Finding a set minimum direct gap among crystals that contain magnesium

This search covers 10 crystals that contain magnesium. The target minimum direct gap is 1.074 eV, within 0.100 eV. Candidates are calculated one after the other with PBEsol in GPAW 26.7.0. These calculations start from structures relaxed with another method, PBE. The mean atomic mass is already known for each candidate:

\begin{tabular}{lr}
\hline
candidate & mean atomic mass (u) \\
\hline
Mg2Cd2Te3Se (Amm2) & 91.9 \\
MgAlInO4 (Imma) & 32.9 \\
Mg2Zn2SeS3 (Pm) & 44.3 \\
MgSe (rock salt) & 51.6 \\
MgZrO3 (R3c) & 32.7 \\
MgTe (P6\_422) & 76.0 \\
MgPbSeS (R3m) & 85.6 \\
MgHfO3 (R3c) & 50.2 \\
Mg2TeS (P-4m2) & 52.1 \\
MgZn2SeS2 (P3m1) & 49.7 \\
\hline
\end{tabular}

Guide for the search: in earlier results for crystals that contain magnesium, the minimum direct gap is mostly smaller where the mean atomic mass is higher.

The search starts with Mg2TeS. Result: 1.637 eV.

The last result is too high, so the search moves to a higher mean atomic mass. MgTe (76.0 u) gives 1.548 eV.

This is too high. The next choice is MgPbSeS, whose mean atomic mass is higher, at 85.6 u. It gives 1.016 eV.

This is the crystal we were looking for. No further candidate is needed.